# Transverse speed of sound of crystals of space group P-43m: screening for a target value

One candidate at a time, PET-OMAD-S calculations in UPET are used to find which of 14 crystals of space group P-43m reaches a transverse speed of sound of 2.250 km/s, to within 0.300 km/s. The table below lists the volume per atom for each candidate, as obtained in earlier calculations.

\begin{tabular}{lr}
\hline
candidate & volume per atom (Å³) \\
\hline
Al4As3P & 22.25 \\
Si4GeC3 & 12.65 \\
Be3HgTe4 & 24.98 \\
GeC7 & 7.07 \\
Li3NbS4 & 27.32 \\
Cd3HgS4 & 24.87 \\
In3BP4 & 21.16 \\
Cu4I3Cl & 24.32 \\
ZnCd3S4 & 23.25 \\
Ga4P3N & 17.60 \\
Cu4I3Br & 25.24 \\
SiSn3C4 & 14.33 \\
Si3C5 & 9.13 \\
Cu4BrCl3 & 19.26 \\
\hline
\end{tabular}

Among crystals of space group P-43m, earlier results indicate that a larger volume per atom mostly goes with a lower transverse speed of sound. The choice of candidates was guided by this.

Starting with Si4GeC3, a transverse speed of sound of 5.376 km/s is obtained. Since the result is too high, In3BP4 follows, its volume per atom being larger at 21.16 Å³. It gives 2.898 km/s. By the linear estimate, the volume per atom should be about 23.39 Å³. Nearest among the remaining crystals: ZnCd3S4, 23.25 Å³, giving 2.114 km/s. This result meets the target of 2.250 km/s, so the crystal sought has been found, after three runs.